The task is to pick from 13 crystals that contain germanium one whose maximum atomic spin moment is 6.57 μB, to within 0.20 μB. I run PBE+U calculations in VASP 6.6.1 for one candidate after another.

Here is the volume per atom of each candidate as known from earlier calculations.

\begin{tabular}{lr}
\hline
candidate & volume per atom (Å³) \\
\hline
Fe6PtGe2O9 (I-42m) & 13.85 \\
Sr3FeGe5O14 (C2) & 13.87 \\
Gd4Ru7Ge6 (Im-3m) & 17.60 \\
EuAl2Ge2O8 (P-3) & 15.14 \\
Cs2Co2Ge2O7 (P-31m) & 14.13 \\
GdIrGe (Pnma) & 19.44 \\
Ca2FeGe2O7 (P-42\_1m) & 14.48 \\
CoGeB2O6 (R-3) & 9.04 \\
Tl3Fe3Ge2O7 (P-1) & 22.90 \\
Ba2MnGe2O8 (P4bm) & 16.07 \\
Gd2Co3Ge5 (Ibam) & 16.66 \\
Gd5Ge2Sb2 (Cmce) & 27.25 \\
EuRe4Ge2 (Pnnm) & 17.89 \\
\hline
\end{tabular}

I choose using a trend from earlier results for crystals that contain germanium: where the volume per atom is larger, the maximum atomic spin moment is mostly larger as well.

I start with Sr3FeGe5O14, whose maximum atomic spin moment comes out as 3.74 μB.

Since that falls short, I pick GdIrGe, with the larger volume per atom of 19.44 Å³. Its result is 6.91 μB.

A straight line through the last two results puts the target at a volume per atom of about 18.84 Å³. Of the crystals left, EuRe4Ge2 comes nearest (17.89 Å³), and it gives 6.66 μB.

With this I have found the crystal for the target of 6.57 μB after three runs.